## The density of BiSb3Te5Se (Imm2) as a function of biaxial strain in the (001) plane: work so far

For BiSb3Te5Se (Imm2), the task is to tune the biaxial strain in the (001) plane until the density is 7.15 g/cm³, within 0.01 g/cm³. Each setting is calculated with PBEsol in VASP. Only the settings -0.75, 0, +0.75 and +1.5 % are available for runs.

The first run, at +1.5 %, gives 7.00 g/cm³.

Our current value was too low. Physics helps here: stretching a crystal usually lowers its density. That fixes the side of the next setting, 0 %, and the run there gave 7.10 g/cm³.

From a linear estimate through the last two points, the target lies near −0.75 %. We ran the closest available setting, −0.75 %, and obtained 7.15 g/cm³.

The target is met at −0.75 % with 7.15 g/cm³. In total the search needed three runs.